Worked exercise: using PBE in VASP, determine the pressure for which the density of TiGeO3 (Amm2) equals 5.021 g/cm³ to within 0.030 g/cm³. Only the settings 0, 4, 8 and 16 GPa can be computed. Intermediate values are not available.

A first calculation at 0 GPa yields 4.424 g/cm³. Our value is too low at this stage. Since pressure raises the density, the next setting to try is 8 GPa, and it gives 4.778 g/cm³.

A linear estimate from the last two runs puts the target at roughly 13.5 GPa. The nearest setting we can use is 16 GPa, and there the result is 5.025 g/cm³. We are within the tolerance, so the search is complete.